Search for a target electron affinity among films that contain antimony

To find which of 13 films that contain antimony reaches an electron affinity of 3.95 eV to within 0.04 eV, candidates were calculated in turn using PBE as implemented in GPAW 26.7.0. The atomic positions and cell shapes had been optimized beforehand with PBEsol.

Values of the band gap from earlier calculations are available for all candidates and are given in the table.

```
candidate,crystal structure,film,band gap (eV)
BiSb3(11-20),R3m,6.6 Å,0.2
Al3SbAs2(11-20),P3m1,10.3 Å,0.5
GaInSbN(11-20),P3m1,7.7 Å,0.2
Ga3Sb2P(10-10),–,"11 Å, P at the surface",0.4
Ga3SbAs2(010),Imm2,18.5 Å,0.6
Al3Sb2As(11-20),P3m1,4.2 Å,1.6
In3SbAsP(100),Imm2,10.9 Å,0.5
GaInSb2(11-20),P3m1,6.7 Å,0.5
Al2GaSb3(11-20),P3m1,8.7 Å,0.7
InAlSb2(11-20),R3m,4.5 Å,1.3
NaSnSb(10-10),P6_3mc,3.7 Å,0.6
SrZn2SbAs(11-20),P3m1,4.3 Å,1.5
Ga2InBiSb2(11-20),P3m1,8.9 Å,0.5
```

Among films that contain antimony, a larger band gap has in earlier results mostly gone with a smaller electron affinity, which served as a guide in choosing the next candidate.

The first candidate is GaInSbN(11-20), whose electron affinity comes out as 4.19 eV. Since the value exceeds the target, the next candidate is Ga3Sb2P(10-10), whose band gap is larger at 0.4 eV. Its result is 4.49 eV. The value for Ga3Sb2P(10-10) departs from the expected trend, and the band gap is therefore not all that counts. Since the value exceeds the target, the next candidate is Al2GaSb3(11-20), whose band gap is larger at 0.7 eV. Its result is 3.88 eV. This is too low, so a crystal with a smaller band gap is taken next: Ga3SbAs2(010), with a band gap of 0.6 eV. It gives 3.97 eV. Its result meets the target of 3.95 eV within the tolerance, which identifies it as the crystal sought.